For Nb4N3 (I4/mmm), we search for the biaxial strain in the (110) plane that yields a strain normal to the plane of 0.73 % within 0.10 %, running PET-OMat-S calculations in UPET. Runs are available at -1.5, -0.75, +0.75 and +1.5 % and at no other settings.

The search starts at +0.75 %, where the result is -0.60 %. The current result is too low, and a crystal that is stretched in a plane usually gets thinner across it. The next run therefore uses -1.5 % and yields 1.45 %.

Drawing a straight line through the two latest results puts the target near -0.71 %. At -0.75 %, the closest setting on offer, the result is 0.69 %. With this result inside the tolerance, the search concludes.